For CdP2 (Pna2_1), we look for the pressure at which the volume per atom comes to 22.66 Å³, allowing 0.06 Å³ either way. We use r2SCAN in VASP 6.6.1 for each calculation. The available settings are 0, 1, 2, 3 and 4 GPa, and runs can only be done at these values.

We start at 0 GPa and get 23.35 Å³.

The current result is too high. We can use what we know, namely that pressure lowers the volume per atom, to pick 1 GPa as the next setting. It gives 22.99 Å³.

A straight line through the last two runs reaches the target at about 1.9 GPa. The nearest setting available is 2 GPa, and it gives 22.66 Å³.

We have hit the target of 22.66 Å³ closely enough, so no more runs are needed. In total the search took three runs.

For an overview, the following table collects all the runs in the order they were carried out.

```
pressure (GPa)  volume per atom (Å³)
0                              23.35
1                              22.99
2                              22.66
```